We look for a crystal with a mean nearest-neighbour distance of 2.12 Å, allowing 0.03 Å, among 12 crystals that contain boron. One candidate at a time is calculated with PBE in VASP.

The mean atomic mass of each candidate is already known and is listed in the table below.

```
candidate   structure  mean atomic mass (u)
LiZnB2          P-6m2                    23
CaBHO3         P2_1/c                    17
BP          rock salt                    21
ScZn3B          Pm-3m                    50
GdGa3B4O12        R32                    30
Ga2InBAs4        P3m1                    71
Al7BN8             Pm                    19
Nb4BPO2         P-3m1                    56
ZrHfCu6B         P4mm                    74
MnFeW4B4         P4/m                    89
MnFe2NiB2        Fmm2                    41
Ni4B3            C2/c                    38
```

For crystals that contain boron, previous results suggest a simple guide: where the mean atomic mass is higher, the mean nearest-neighbour distance is mostly larger as well. The candidates are picked with this in mind.

We begin with Ni4B3. Its mean nearest-neighbour distance comes out as 1.99 Å. That is too low, so the next candidate has a higher mean atomic mass: MnFe2NiB2, with 41 u. It gives 2.15 Å. The search ends with this crystal, after two runs.